## Crystals that contain rhenium: a search by mean nearest-neighbour distance

We search 12 crystals that contain rhenium for one with a mean nearest-neighbour distance of 2.253 Å, allowing 0.030 Å either way. Each candidate is calculated on its own, with SevenNet-l3i5 in SevenNet 0.13.0.

Before we start, the table shows the known mean atomic mass of every candidate.

| candidate | structure | mean atomic mass (u) |
|---|---|---|
| ReW | Cmmm | 185 |
| K2ReI6 | Fm-3m | 114 |
| InNi2Re | Heusler | 105 |
| Re3MoTe4S4 | R3m | 108 |
| TaReB4 | P-6m2 | 68 |
| ReW3O12 | Pmm2 | 58 |
| Co2ReWP2 | Pmn2_1 | 92 |
| MnReGe2 | P2_1 | 97 |
| ReMoO6 | Pmm2 | 47 |
| Co2ReWO8 | P2 | 51 |
| Re2W3 | R-3m | 185 |
| LiRePb2O6 | Fm-3m | 70 |

To choose well, we use what earlier results show for crystals that contain rhenium, namely that a higher mean atomic mass mostly comes with a larger mean nearest-neighbour distance.

We start with MnReGe2. Its mean nearest-neighbour distance comes out as 2.468 Å. The value is above the target. We move to a lower mean atomic mass and pick LiRePb2O6, with 70 u, which gives 2.112 Å. With a straight line through the last two results, the target should be at a mean atomic mass of about 81 u. Nearest to that among the rest is Co2ReWP2, at 92 u, which gives 2.254 Å. This crystal meets the target of 2.253 Å, so no more candidates need to be checked. In total the search took three runs.